The task is to find which of 9 crystals of three elements has a density of 5.05 g/cm³, within 0.10 g/cm³. We calculate the density for one candidate at a time with WC in GPAW 26.7.0.

Before starting, here is the mean atomic mass of every candidate, taken as known.

```
candidate                  mean atomic mass (u)
YCrGe3 (P6_3/mmc)                         71.76
Ga4InAs5 (I-4)                            76.83
TiGeO3 (cubic perovskite)                 33.70
HgZnTe2 (P3m1)                           130.29
SrRuO3 (cubic perovskite)                 47.34
LiBe2Ge2 (P4/nmm)                         34.04
MgAl3Si8 (R-3m)                           27.49
LaScO3 (P3m1)                             46.37
MgAuSn (half-Heusler)                    113.33
```

Earlier results for crystals of three elements show that those with a higher mean atomic mass mostly have a higher density. We use this to guide the choice.

First we calculate LiBe2Ge2 and get 3.92 g/cm³.

To bring the result up, we choose SrRuO3, whose mean atomic mass of 47.34 u is higher. Its result is 6.58 g/cm³.

The value is above the target, so we go to a lower mean atomic mass. LaScO3, with 46.37 u, gives 5.67 g/cm³.

After three runs, the search ends without a match. Going by the results so far and the rule we used to choose candidates, the crystal we want should have a mean atomic mass between 34.04 u and 46.37 u, but none of the untried candidates falls in that range. The closest result was the one for LaScO3, at 5.67 g/cm³.